## Progress on adjusting biaxial strain in the (001) plane to bring the volume per atom of SnO2 (rutile) to a target value

Using PBEsol in GPAW, we search for the biaxial strain in the (001) plane that brings the volume per atom of SnO2 (rutile) to 11.828 Å³, accepting any result within 0.020 Å³. We can run the calculation at -3, -2, -1 and 0 %, but not at settings between these values.

At 0 %, the starting point, the result is 12.116 Å³.

Our current value was too high. Physics helps here: stretching a crystal usually gives it more volume. That fixes the side of the next setting, -2 %, and the run there gave 11.814 Å³. This result is inside the tolerance, so the search is complete.